This section follows a search for the thickness of a film with (11-20) faces that gives ScInSe2 (R3m) a minimum direct gap of 1.9 eV, within 0.1 eV, the minimum direct gap being calculated with HISS+SOC in the unnamed plane-wave code. The crystal structures used here had been relaxed beforehand with HSE06. At our disposal are runs at the settings 3.8, 5.7, 7.6 and 9.6 Å and at no others, and it is within this set that the answer has to be found.

We begin at 3.8 Å, where the calculation gives 2.9 eV.

The search began at an end of the available settings, where the result proved too high. With every remaining option on the opposite side, the natural next step was 5.7 Å, and it produced 1.9 eV.

This meets the target 1.9 eV within the tolerance, which concludes the search after two runs.